We look for the biaxial strain in the (010) plane at which Zn2Al3GaO8 (Cm) has a mean nearest-neighbour distance of 1.9047 Å (to within 0.0020 Å), using MACE-MPA-0 in MACE 0.3.16. Runs can be performed at -4.5, -3, -1.5 and 0 %, but not at any intermediate setting.

A first run at 0 % gives 1.9206 Å. The value we have is too high, and stretching a crystal usually moves its atoms apart. This places the next run at -3 %, which returns 1.8899 Å.

The last two runs suggest, on a straight line, a setting of about -1.6 %. We use -1.5 % and get 1.9054 Å. This is within the tolerance, so the search ends here after three runs.